**Biaxial strain in the (001) plane required for a given density of NaNb4O5F (P4/mmm)**

Calculations with optB88-vdW in CP2K 2026.2 are used to find the biaxial strain in the (001) plane that gives NaNb4O5F (P4/mmm) a density of 5.785 g/cm³, with a tolerance of 0.010 g/cm³. Runs are available at -2, -1, 0 and +1 % and at no intermediate or further settings.

At 0 %, the first calculation gives 5.699 g/cm³. It is known that stretching a crystal usually lowers its density. With the current value too low, this points to -2 % as the next setting. The run gave 5.865 g/cm³. From the last two runs, a linear estimate gives roughly -1.0 %. The next run is therefore at -1 %, the nearest possible setting, and gives 5.782 g/cm³. Since this is close enough to 5.785 g/cm³, the search is complete.